The task in this exercise is to find the biaxial strain in the (001) plane that brings the density of CsAuTe (Pmma) to 6.82 g/cm³, to within 0.01 g/cm³, using PBEsol as implemented in VASP. Calculations are available only at the following settings: -3.6, -2.4, -1.2 and 0 %.

To start, we try 0 %, which gives 6.57 g/cm³. The value so far is too low. Because stretching a crystal usually lowers its density, the next setting should lie on the side this indicates, so we try -2.4 %. It gives 6.73 g/cm³. The linear estimate from the last two runs is about -3.7 %. Taking the nearest setting, -3.6 %, we find 6.82 g/cm³. Here the result meets the target within the tolerance, and the search is complete after three runs.